### Screening crystals that contain europium for a target bulk modulus

For 13 crystals that contain europium I look for a bulk modulus of 20.12 GPa, allowing 4.00 GPa. The bulk modulus is calculated in SevenNet with SevenNet-l3i5, one candidate after another.

I list the formation energy of each candidate as found in earlier calculations.

```
candidate,structure,formation energy (eV/atom)
EuAl9CoPd,P-6m2,-0.44
NaEuZn2,P4/mmm,-0.06
EuGaO3,C2/m,-2.27
Eu2TeS,P4/mmm,-1.82
Eu2TeSe,R-3m,-1.84
EuPd2AsP,P4mm,-0.86
Eu3Te2S,P-3m1,-1.81
NaEuTl2,P4/mmm,-0.27
EuAl9NiPd,P-6m2,-0.42
EuAl9PdRh,P-6m2,-0.50
Eu3In2O5F2,I4/mmm,-2.44
EuAgO2,R-3m,-1.78
SrEuTi2O6,Fm-3m,-3.14
```

For crystals that contain europium, earlier results show that a lower bulk modulus mostly comes with a higher formation energy. This guides my choice among the candidates.

The first candidate is EuAgO2, and its bulk modulus comes out as 90.83 GPa. To bring the value down I take EuAl9NiPd, whose formation energy of -0.42 eV/atom is higher. It yields 83.94 GPa. That is too high, so I turn to a crystal with a higher formation energy: NaEuZn2, whose formation energy is -0.06 eV/atom. It gives 19.50 GPa. The search is complete after three runs, since this is the crystal sought.